## Screening crystals of three elements for a given transverse speed of sound

The question here is which of 13 crystals of three elements has a transverse speed of sound of 2.62 km/s, within 0.20 km/s. The transverse speed of sound was calculated with PET-OMat-S+D3(BJ) in UPET 0.3.1, for one candidate at a time. The table below gives the mean nearest-neighbour distance for each candidate, as obtained in earlier calculations.

```
candidate     structure  mean nearest-neighbour distance (Å)
TiPdGe     half-Heusler                               2.5512
Mg3ZnO4           Pm-3m                               2.1182
Ga2AsP            P-4m2                               2.3934
V2Cd2O7           Fd-3m                               1.9610
AlIn4As5          I-4m2                               2.5929
Hg2TeS             P3m1                               2.6330
Si3Ge6Sn5           R3m                               2.5218
Cs2SnBr6          Fm-3m                               2.9169
SrCaH4           P4/nmm                               2.4060
Mg4ZnO5          I4/mmm                               2.1040
Ga5Sb4As            I-4                               2.5633
WMoSi4               P2                               2.5379
KBaI3               R-3                               3.4216
```

The choice is guided by earlier results for crystals of three elements: those with a larger mean nearest-neighbour distance mostly have a lower transverse speed of sound.

The first candidate is WMoSi4, whose transverse speed of sound comes out as 4.21 km/s.

Since the result is too high, we moved to a larger mean nearest-neighbour distance and calculated Cs2SnBr6 (2.9169 Å), obtaining 1.12 km/s.

A straight line through the last two results puts the target at a mean nearest-neighbour distance of about 2.7329 Å. Of the candidates left, Hg2TeS comes nearest (2.6330 Å), and it gives 1.08 km/s.

For Hg2TeS, the value moved away from the target instead of toward it. Clearly the mean nearest-neighbour distance is not the only factor, but the search goes on. Since the result is too low, we moved to a smaller mean nearest-neighbour distance and calculated TiPdGe (2.5512 Å), obtaining 2.74 km/s.

This crystal is the one we were looking for, and the search ends here.